The question was which of 8 crystals that contain oxygen had a bulk modulus of 112.38 GPa, within 4.00 GPa. We calculated the bulk modulus one candidate at a time, with MACE-MPA-0 in MACE.

We started from earlier results. The table gives the formation energy for each candidate.

```
candidate,structure,formation energy (eV/atom)
SrCaNb2O6,Fm-3m,-2.86
Zn5CuO6,Cm,-1.38
Lu4AlGa3O12,R3,-2.97
BaLi2MgAsPO8,P3,-2.49
Sr8Sb4H2O,I4/mmm,-1.23
ZrHfTeSO2,P2_1,-2.30
BaCaHf2O6,Fm-3m,-3.46
ZrTi2Pb3O9,Cmm2,-2.51
```

For crystals that contain oxygen, earlier data linked formation energy and bulk modulus. A higher formation energy mostly came with a lower bulk modulus. That guided which candidate we tried.

1. We started with Sr8Sb4H2O. It gave 37.97 GPa.
2. Below the target. A crystal with a lower formation energy was needed. We took ZrHfTeSO2 (-2.30 eV/atom), which gave 111.38 GPa.

That was within the tolerance, so this crystal was the one sought. No more crystals were tried.